The question here is which strain along [001] under uniaxial stress gives TiWO4 (Cmmm) a density of states near the Fermi level of 0.69 states/eV per atom, within 0.01 states/eV per atom. It is answered by a series of PBE calculations in GPAW. Calculations are available only at the settings -2.4, -1.2, 0, +1.2 and +2.4 %.

At 0 %, the first calculation yields 0.63 states/eV per atom.

This is too low. A single run does not show which way the setting should move, so a second run is made at −1.2 %. It gives 0.62 states/eV per atom.

Moving the setting this way made the result worse, so the next run is placed on the other side, at +1.2 %, where it gives 0.65 states/eV per atom.

A further step in the same direction is needed, as the target was not yet reached. At +2.4 %, the result is 0.69 states/eV per atom.

Since this value is within the tolerance of the target value, no further runs are needed.

The complete sequence of runs is shown in the table that follows, from first to last.

```
strain (%)  DOS within 0.2 eV of the Fermi level (states/eV per atom)
0                                                                0.63
−1.2                                                             0.62
1.2                                                              0.65
2.4                                                              0.69
```